We search among 14 crystals of two elements for one with a minimum optical phonon frequency of 129 cm⁻¹. A difference of 20 cm⁻¹ is allowed. Each candidate is calculated in turn with optB88-vdW in SIESTA 5.4.2. The table shows the mean nearest-neighbour distance for each candidate. These values come from earlier calculations.

```
candidate            mean nearest-neighbour distance (Å)
SrSi2 (P4_132)                                    2.6970
CdSe (wurtzite)                                   2.6795
MnAu2 (I4/mmm)                                    2.7734
BN (wurtzite)                                     1.5735
BP (Fmm2)                                         1.8831
HfS2 (CdI2 type)                                  2.5524
Na2Zn (I4/mcm)                                    2.9497
TiPd (Pmma)                                       2.7348
V2Co (antifluorite)                               2.3988
BaI2 (R-3m)                                       3.4691
Al3Mo (I4/mmm)                                    2.7059
NbN (WC type)                                     2.2420
MgAg3 (Cu3Au type)                                2.9349
GaN (wurtzite)                                    1.9735
```

Earlier results for crystals of two elements show a pattern. Those with a larger mean nearest-neighbour distance mostly have a lower minimum optical phonon frequency. We use this to choose the next candidate. We begin with BN and obtain 472 cm⁻¹. This is too high. So we pick a crystal with a larger mean nearest-neighbour distance: SrSi2, with 2.6970 Å. It gives 54 cm⁻¹. The straight line through the last two results reaches the target at a mean nearest-neighbour distance of about 2.4954 Å, and HfS2 (2.5524 Å) is closest among those left. It gives 137 cm⁻¹. With this crystal the search is complete.